# Screening of crystals of space group C2/m that contain nickel for a target Fermi velocity

Which of 8 crystals of space group C2/m that contain nickel has a Fermi velocity of 2.54 ×10⁵ m/s within 0.09 ×10⁵ m/s? Candidates are calculated one after the other with WC in FLEUR. Structures were taken from a prior relaxation with PBEsol.

For all candidates the mean atomic mass is available in advance:

```
candidate  mean atomic mass (u)
NiPtRu2                     114
Co2NiPt                      93
NiCu3                        62
NiCu                         61
LiNiO2                       24
NiCu2Pt                      95
Ni2PdPt                     105
FeNi3                        58
```

For crystals of space group C2/m that contain nickel, earlier results indicate that a higher mean atomic mass mostly goes with a higher Fermi velocity. The next candidate is chosen on this basis.

NiPtRu2 is calculated first and gives 3.08 ×10⁵ m/s. Too high. Moving to a lower mean atomic mass, the next run is Ni2PdPt (mean atomic mass 105 u), with a result of 2.59 ×10⁵ m/s. This meets the target of 2.54 ×10⁵ m/s, so the search ends with this crystal after two runs.